Which of 14 crystals of space group C2/m has a mean nearest-neighbour distance of 2.23 Å, within 0.04 Å? The mean nearest-neighbour distance is calculated with LDA in SIESTA 5.4.2, one candidate at a time.

The search is guided by the mean atomic mass, which is known for all candidates:

```
candidate  mean atomic mass (u)
InTe                      121.2
SiO2                       20.0
MgZnCl4                    38.6
GaCuI4                    106.8
HfTa2W2C5                  96.8
TaPtSe2S2                  99.7
HfO2                       70.2
HfIrRu2O8                  58.4
B3SbN2                     30.4
Al4NiCu                    38.4
Ni3Pt2                    113.2
Sb4Te3S3                   96.6
BaHfH6                     40.2
ZrHfN2                     74.4
```

For crystals of space group C2/m, earlier results indicate that a higher mean atomic mass mostly goes with a larger mean nearest-neighbour distance. The search uses this relation.

1. We start with BaHfH6, which gives 2.03 Å.
2. The last value is too low. Choosing a higher mean atomic mass leads to HfIrRu2O8, with a mean atomic mass of 58.4 u, which gives 1.95 Å.
3. Against the rule of thumb, HfIrRu2O8 lies further from the target than the previous candidate. Factors other than the mean atomic mass also play a part. The search continues. A candidate with a higher mean atomic mass should bring the value up. The next one is ZrHfN2, whose mean atomic mass is 74.4 u, and it gives 2.23 Å.

Its result lies within the tolerance, so this is the crystal that was looked for.